To establish the biaxial strain in the (11-20) plane that gives BaSb2O6 (P-31m) a density of 5.289 g/cm³ (tolerance 0.010 g/cm³), a series of PBEsol calculations was performed with CP2K. Runs are available at -3.6, -2.4, -1.2 and 0 % and at no other settings.

At -3.6 %, the initial run gave a value of 5.531 g/cm³. The current result was too high, and given that stretching a crystal usually lowers its density, the appropriate next setting was -1.2 %. This run returned 5.365 g/cm³. From a linear estimate through the last two runs, the target should be reached at roughly -0.1 %. At 0 %, the closest accessible setting, the value was 5.284 g/cm³. With this value inside the tolerance, the search was concluded.

All of the runs discussed so far are collected in the following table, in the sequence in which they were performed.

```
strain (%)  density (g/cm³)
-3.6                  5.531
-1.2                  5.365
0                     5.284
```